Goal of this search: a volume per atom of 22.4 Å³ for BaO (rock salt), with a tolerance of 0.2 Å³. The setting varied is share of Ba replaced by Sr. Calculations use PBE in CP2K 2026.2. Each run must use one of the listed settings. These are 0, 25, 50, 75 and 100 %.

We start at 25 %. The result is 21.4 Å³. Too low, then. With one run, the direction is not yet clear. We try 50 % next and get 20.3 Å³. Draw a straight line through the last two results. It hits the target at about 2 %. We run the nearest setting, 0 %, and get 22.4 Å³. The result matches 22.4 Å³ within the tolerance. We stop here.